It was to be determined at which biaxial strain in the (001) plane the maximum zone-centre phonon frequency without LO shift of PbO (P4/nmm) comes to 421.6 cm⁻¹ within 1.0 cm⁻¹. Calculations were performed with GPAW at the PBE+D3(BJ) level. Calculations can be performed only at the following settings: -1.5, -1, -0.5 and 0 %.

Initially, −1 % was used, and 413.8 cm⁻¹ was obtained.

The first value lies below the target. To establish which way to proceed, a second run was carried out at −0.5 %. The result was 406.4 cm⁻¹.

The last two results, joined by a straight line, place the target at about −1.53 %. At −1.5 %, the nearest setting available, 421.2 cm⁻¹ was obtained.

This lies within the tolerance, and the search is ended.